Dependence of the density of BaCaTi2O6 (P4/mmm) on biaxial strain in the (110) plane

This search addresses the biaxial strain in the (110) plane at which BaCaTi2O6 (P4/mmm) attains a density of 4.74 g/cm³ (tolerance 0.02 g/cm³), using LAMMPS at the rigid-ion Morse level. Runs could be performed at 0, +1.5, +3 and +4.5 % only.

An initial run at 0 % yields 5.06 g/cm³.

+1.5 % was tried next, because the value so far was too high and stretching a crystal usually lowers its density. It gave 4.95 g/cm³.

From a straight line through the two most recent results, the target is expected at about +4.4 %. At +4.5 %, the nearest available setting, 4.74 g/cm³ is obtained.

This satisfies the target of 4.74 g/cm³: at +4.5 %, a value of 4.74 g/cm³ is obtained after three runs.